**Screening crystals that contain silver by maximum zone-centre phonon frequency without LO shift**

This search goes through 11 crystals that contain silver for a maximum zone-centre phonon frequency without LO shift of 150 cm⁻¹, within 6 cm⁻¹. PET-OMAD-S calculations in UPET 0.3.1 treat one candidate at a time.

Candidates with their known mean atomic mass:

```
candidate,structure,mean atomic mass (u)
La2AgPtGe2,P-6m2,121.0
CdCu2Ag,P4/mmm,86.8
CsKAgAuCl6,F-43m,69.0
AgAu4,C2/m,179.2
ZrCuAgHgS4,I-4,73.9
InAgPBr,P2/m,83.4
TaAg,P4/nmm,144.4
InAgSn,P3m1,113.8
BaAgSb,P6_3/mmc,122.3
Cu3Ag2Pt,Cm,100.2
Ag2HgSn,F-43m,133.8
```

Earlier results for crystals that contain silver suggest that a higher mean atomic mass usually comes with a lower maximum zone-centre phonon frequency without LO shift. The search uses this.

First: Ag2HgSn. Result: 99 cm⁻¹. The last result is too low. A lower mean atomic mass points to La2AgPtGe2 (121.0 u), which gives 198 cm⁻¹. Linear estimate: a mean atomic mass of about 127.2 u. Nearest remaining candidate: BaAgSb, at 122.3 u. Result: 147 cm⁻¹. This meets the target: BaAgSb, with 147 cm⁻¹. Total: three runs.